At which share of Ge replaced by Zr does Si3Ge3N8 (R-3m) have a mean nearest-neighbour distance of 1.99 Å? We accept a deviation of 0.01 Å. The calculations use revPBE in VASP. Only the settings 0, 33.3, 66.7 and 100 % can be used for the runs.

The first run is at 33.3 %. It gives 1.92 Å. The result is below the target. To find the direction, we run at 100 %. This gives 1.99 Å. That meets the target of 1.99 Å. No more runs are needed.